Locating a prescribed maximum zone-centre phonon frequency without LO shift among crystals that contain mercury

Among 10 crystals that contain mercury, a crystal is sought whose maximum zone-centre phonon frequency without LO shift lies within 5 cm⁻¹ of 209 cm⁻¹. The maximum zone-centre phonon frequency without LO shift is obtained candidate by candidate from PBEsol calculations in the unnamed plane-wave code. The candidates and their mean nearest-neighbour distances, as known from earlier calculations, are summarised below.

```
candidate              mean nearest-neighbour distance (Å)
MgHgS2 (I-42d)                                       2.469
AlAgHg2S4 (I-42m)                                    2.368
GaInHgTe4 (I-4)                                      2.694
Zn2Hg2TeSe2S (P3m1)                                  2.490
MgHg4Se5 (I-4m2)                                     2.631
Zn2HgSe3 (I2_12_12_1)                                2.509
MnNi2Hg (Heusler)                                    2.581
Mg2Hg2TeSe3 (R3m)                                    2.620
ZnHg4S5 (I-4m2)                                      2.482
Hg3SeS2 (Imm2)                                       2.561
```

The choice among the candidates draws on earlier results for crystals that contain mercury, in which those with a larger mean nearest-neighbour distance mostly have a lower maximum zone-centre phonon frequency without LO shift.

The first candidate is MnNi2Hg, whose maximum zone-centre phonon frequency without LO shift comes out as 228 cm⁻¹.

As the value is too high, the search moved to a larger mean nearest-neighbour distance, taking Mg2Hg2TeSe3 (2.620 Å). The outcome was 302 cm⁻¹.

Against expectation, the value for Mg2Hg2TeSe3 lies further from the target, so the mean nearest-neighbour distance cannot account for everything. The search is continued nonetheless. Because the result is too high, a candidate with a larger mean nearest-neighbour distance followed, namely GaInHgTe4 with 2.694 Å. The calculated value is 211 cm⁻¹.

As this agrees with the target of 209 cm⁻¹, the crystal in question is the one sought, found after three runs.